The task is to find the pressure at which Co3PtSiS2 (R-3m) has a net spin moment per atom of 0.226 μB, to within 0.005 μB. The net spin moment per atom is calculated with PBEsol in GPAW. Calculations can only be carried out at the following settings: 0, 5, 10, 15 and 20 GPa.

The first run, at 15 GPa, gives 0.235 μB.

This is too high, and a single run does not show which way to go, so a second run is made at 5 GPa. It gives 0.307 μB.

The last step went the wrong way, so the next run is at 20 GPa, on the other side. It gives 0.212 μB.

The settings 15 GPa and 20 GPa are neighbours, and the target of 0.226 μB lies between their results, but neither result is within the tolerance. The closer of the two is 15 GPa, with 0.235 μB. A straight line between the two results reaches the target at about 17.0 GPa.

For reference, all runs from this solution are collected here in the order they were carried out.

| pressure (GPa) | net moment per atom (μB) |
|---|---|
| 15 | 0.235 |
| 5 | 0.307 |
| 20 | 0.212 |